The question was which of 12 crystals that contain indium has a minimum direct gap of 0.93 eV, to within 0.07 eV. I calculated the minimum direct gap for one candidate at a time with PBEsol in the unnamed plane-wave code. From earlier calculations, the shortest interatomic distance of each candidate is as follows:

```
candidate    structure  shortest distance (Å)
TlInTe2         I4/mcm                  2.827
CdIn2Se4         P-42m                  2.607
InP        zinc blende                  2.545
InS               Pnnm                  2.517
In2O3         corundum                  2.131
InP           wurtzite                  2.543
InHO2             Pnnm                  1.216
In2O3            P-3m1                  2.085
K2NaInF6         Fm-3m                  2.071
MgInGaO4           R3m                  1.928
In2S3         corundum                  2.558
AlZnInO4           R3m                  1.880
```

Among crystals that contain indium, a larger shortest interatomic distance usually goes with a smaller minimum direct gap, at least in earlier results. That steered which candidates I picked.

The first candidate was In2O3 (corundum), with a minimum direct gap of 1.17 eV. Being above the target, this pointed towards a larger shortest interatomic distance, so I took InS next, with a shortest interatomic distance of 2.517 Å, and got 1.47 eV. InS went the wrong way, contrary to the rule of thumb, which shows that the shortest interatomic distance is not the whole story. Being above the target, this pointed towards a larger shortest interatomic distance, so I took CdIn2Se4 next, with a shortest interatomic distance of 2.607 Å, and got 0.89 eV. This crystal fits the target, so no further candidates needed checking.